I wanted to find the share of Si replaced by Sn at which SiC (zinc blende) had a volume per atom of 14.496 Å³, to within 0.300 Å³, and ran PBEsol calculations in GPAW to find it. I was limited to runs at 0, 25, 50, 75 and 100 %, so no intermediate settings were tried.

Starting at 0 %, I got 10.408 Å³.

The result from the first run, made at an end setting, was too low. Because no setting existed past that end, the search could only continue in one direction, and 25 % gave 11.595 Å³.

The last two runs, joined by a straight line, pointed to about 86 %. The closest setting I could use was 75 %, and it gave 14.302 Å³.

That was within the tolerance of the target, so the search stopped there.